Calculations at the PBEsol level in the unnamed code are used here to find at which pressure the minimum direct gap of PbTiO3 (cubic perovskite) equals 1.44 eV, within 0.01 eV. We can run the calculations at 0, 4, 8 and 16 GPa, and at no other settings.

At 0 GPa, the first result is 1.57 eV. Starting from an end setting gave a result that is too high. The search therefore proceeds in the one direction left open, to 4 GPa, where the result is 1.54 eV. The linear estimate through the last two points is about 17.3 GPa. At 16 GPa, the nearest setting available, the result is 1.44 eV. The search is complete after three runs, since the value meets the tolerance.